# Searching films with (110) faces that contain oxygen for a chosen ionisation energy

The task is to find, among 10 films with (110) faces that contain oxygen, one with an ionisation energy of 7.878 eV, give or take 0.100 eV. Each candidate is calculated in turn with PBE0@PBE in GPAW. These calculations start from structures relaxed with r2SCAN.

For each candidate, the band gap comes from earlier calculations. They are listed below.

```
candidate      crystal structure    film  band gap (eV)
SiO2(110)                  I-42d   5.3 Å           6.81
MgO(110)               rock salt  14.9 Å           4.50
ZnO(110)             zinc blende   8.0 Å           3.63
Ge2N2O(110)               Cmc2_1   9.8 Å           4.23
HfSiO4(110)             I4_1/amd   7.0 Å           6.86
Cd2Sn3O8(110)               C2/m  10.9 Å           3.34
HfSnO4(110)               I4_1md   7.3 Å           4.77
Ba2YTaO6(110)              Fm-3m   6.0 Å           4.32
LaSO(110)                   Cmce   8.1 Å           3.75
SiGeO4(110)               C222_1   5.0 Å           7.09
```

The choice of candidates draws on a trend seen in films with (110) faces that contain oxygen. There, a larger band gap mostly goes with a higher ionisation energy.

Starting with HfSnO4(110), we get 9.337 eV. This is above the target. A candidate with a smaller band gap should help, and ZnO(110) has one, at 3.63 eV. Its result is 7.810 eV. That result is close enough to the target of 7.878 eV. The search ends with this crystal.